At what biaxial strain in the (010) plane does AlGaAsP (Pmm2) arrive at an in-plane stress of -4.490 GPa, give or take 0.400 GPa? The search below answers this with r2SCAN calculations in the unnamed code. Because runs can only be performed at -2.4, -1.2, +1.2 and +2.4 %, the question comes down to choosing among these settings.

A first calculation at +1.2 % yields 2.088 GPa.

So far the result is too high. Physics offers a guide here: more stretching needs more tensile stress. Following that hint, the next run uses -1.2 % and yields -2.175 GPa.

Fitting a straight line to the last two points puts the target near -2.5 %. At -2.4 %, the nearest setting available, the result is -4.444 GPa.

This result is close enough to the target of -4.490 GPa, and the search stops.

Here is the full set of runs, in the order in which they were performed.

```
strain (%)	in-plane stress (GPa)
1.2	2.088
-1.2	-2.175
-2.4	-4.444
```